Finding the biaxial strain in the (001) plane that gives Si3Ge4Sn3 (Cm) a chosen density

The biaxial strain in the (001) plane is varied until the density of Si3Ge4Sn3 (Cm) comes to 5.094 g/cm³, within 0.010 g/cm³. The runs use LDA in CP2K 2026.2. The available settings are -3, -2, -1 and 0 %, and no others can be run.

The first setting is 0 %, and it gives 5.070 g/cm³.

So far the result is too low. It is known that stretching a crystal usually lowers its density. This points to -1 % as the next setting, which gives 5.138 g/cm³. The target of 5.094 g/cm³ falls between two neighbouring settings, -1 % and 0 %. Neither result is close enough. The closer of the two is 0 %, which gives 5.070 g/cm³. Drawing a straight line between the results, the target corresponds to about -0.4 %.